The minimum direct gap of InAlSb2 (R3m) as a function of biaxial strain in the (0001) plane

At which biaxial strain in the (0001) plane does the minimum direct gap of InAlSb2 (R3m) come to 1.032 eV, within 0.001 eV? We answer this with mBJ calculations in VASP. The structures come from a prior relaxation with r2SCAN. Runs are available at -2, -1, 0, +1 and +2 % and at no other setting.

The search begins at 0 %, which gives 0.998 eV.
The first value falls below the target, and a single run leaves the direction open. A run at -1 % gives 1.032 eV.
The value is close enough to the target, so the search concludes after two runs.